Matching a required minimum direct gap within a set of crystals that contain magnesium

Using WC in GPAW 26.7.0, the minimum direct gap is calculated for one candidate after another, in order to find which of 13 crystals that contain magnesium reaches 1.90 eV within 0.09 eV. Prior to the calculations, each crystal structure had been relaxed with r2SCAN. The mean atomic mass is known for every candidate and is given in the following table.

```
candidate    structure  mean atomic mass (u)
MgZn2Te3          Imm2                  89.6
CsMg4P3         P4/mmm                  40.4
MgS             P6_3mc                  28.2
MgZrO3            P4mm                  32.7
MgPbSe2           R-3m                  97.4
Mg3Zn2CdTe6       P31m                  90.1
Mg2FeH6          Fm-3m                  12.3
MgZnO2              Cm                  30.4
CaMg2Bi2         P-3m1                 101.3
BaMg2Bi2         P-3m1                 120.8
MgCd6Te6Se          Cm                 110.2
Mg3ZnSe4        P4/mmm                  56.8
MgSc4ZnSe8       F-43m                  64.4
```

Among crystals that contain magnesium, the minimum direct gap has in earlier results mostly fallen as the mean atomic mass rises, and the search is guided accordingly. For MgPbSe2, the first candidate, the calculation gives 0.89 eV. Since the value is too low, a candidate with a lower mean atomic mass is chosen, namely Mg3ZnSe4 (56.8 u). The calculation gives 0.70 eV. For Mg3ZnSe4, the result moved in the wrong direction, which shows that the mean atomic mass is not the sole guide. The search is continued. To raise the result, the search moves to a lower mean atomic mass: Mg2FeH6, with 12.3 u, gives 1.85 eV. This crystal therefore satisfies the condition, and the search ends after three runs.